## Choosing the strain along [100] under uniaxial stress for a desired minimum direct gap in BPO4 (I222)

Using PBE+D3(BJ) as run in VASP, calculations are performed for BPO4 (I222) at several values of the strain along [100] under uniaxial stress until its minimum direct gap lies within 0.02 eV of 6.40 eV. Only the settings -1.5, 0, +1.5 and +3 % are available for the runs.

Starting at 0 %, the calculation returns 6.26 eV. Because the result is too low and a single run cannot reveal the direction to take, a further calculation follows at +1.5 %. It gives 6.10 eV.

A straight line through the last two results reaches the target at about −1.3 %. The nearest available setting is −1.5 %, which gives 6.41 eV. This is close enough to the target to end the search, which took three runs in total.